We search 12 crystals that contain aluminium for a shear modulus of 20.2 GPa, within 4.0 GPa, using PET-OMat-S calculations in UPET, one candidate after another. Earlier calculations give the volume per atom of each candidate, listed in the table below.

```
candidate    structure  volume per atom (Å³)
Al5As4P            R3m                  23.0
TiAlAs            Fdd2                  16.0
Al2TeSe2            P1                  28.6
AlN           P6_3/mmc                   9.9
InAlN2          P4/mmm                  11.0
Al2Ga2InSb5         Cm                  31.3
LaScAl2O6        P-3m1                  12.1
Al5As3P2         I-4m2                  22.4
AlIn4P5           Imm2                  25.2
TiAlPdAs        Pmn2_1                  17.2
Al2Se3            Immm                  21.8
Al4Sb2AsP           P1                  25.9
```

Earlier results for crystals that contain aluminium show that those with a larger volume per atom mostly have a lower shear modulus, and this guides the choice.

First, AlN is calculated, giving 119.2 GPa.

Since the result is too high, we pick a crystal with a larger volume per atom, namely Al2TeSe2 (28.6 Å³), and get 17.4 GPa.

The search among the candidates therefore ends with this crystal, whose result lies within the tolerance.